Target: a minimum direct gap of 3.22 eV for La2SO2 (P-3m1), within 0.01 eV. Setting varied: shear strain between [11-20] and [1-100]. Method: LDA in CP2K. Only the settings 0, +2.25, +4.5 and +6.75 % can be used here, so any value in between has to be judged from these runs.

Run 1 is at 0 % and yields 3.36 eV. Starting from an extreme setting, the first result was too high. Settings on that side are exhausted by definition, so we move inward to +4.5 %. The result there is 3.28 eV. The last two runs suggest, by a straight line, a setting of about +7.9 %. At +6.75 %, the closest available, the result is 3.22 eV. That meets the target within the tolerance, which ends the search after three runs.